Calculations with VASP at the r2SCAN level are used to find the strain along [110] under uniaxial stress at which Co3NiSi8 (Pm-3m) has a volume per atom of 12.52 Å³ ± 0.01 Å³. Calculations are available only at -1, 0, +1 and +2 %.

The first run, at +1 %, gives 12.61 Å³. Value so far: too high. Physically, stretching a crystal usually gives it more volume. The search therefore moves to −1 %, with the result 12.52 Å³. The result matches 12.52 Å³ within the tolerance. The search ends after two runs.